Setting the pressure to reach a target maximum zone-centre phonon frequency without LO shift in NiSi2 (fluorite)

We sought the pressure at which the maximum zone-centre phonon frequency without LO shift of NiSi2 (fluorite) reaches 351.83 cm⁻¹, within 0.90 cm⁻¹. The maximum zone-centre phonon frequency without LO shift was calculated with PBEsol in CP2K. Only 0, 1.5, 3 and 4.5 GPa are available as settings for the runs.

The run at 0 GPa gives 334.86 cm⁻¹. The result of the first run was too low. That run used a setting at the end of the range, so only one side was left to search. With 3 GPa, the value was 346.43 cm⁻¹.

A straight line through the last two runs points to about 4.4 GPa. The run at 4.5 GPa, the nearest setting, gives 351.92 cm⁻¹. The result is close enough to 351.83 cm⁻¹, so no further runs were needed.

Each run from the steps above is given in the table below, in the order performed.

```
pressure (GPa)  max. phonon at Γ, no LO shift (cm⁻¹)
0                                             334.86
3                                             346.43
4.5                                           351.92
```